For AlCu (R-3m), the volume per atom is to be brought to 13.819 Å³, within 0.020 Å³, by choice of biaxial strain in the (10-10) plane. Each run is a calculation with PBE in VASP. Only the following settings are available for calculation: 0, +0.8, +1.6 and +2.4 %.

The first run, at +2.4 %, gives 14.135 Å³. The value so far is too high. Since stretching a crystal usually gives it more volume, the next run uses +0.8 %. It gives 13.905 Å³.

Fitting a straight line to the last two runs gives roughly +0.20 %. The closest setting is 0 %, where the value is 13.810 Å³. The result lies within the tolerance, and the search stops here, after three runs.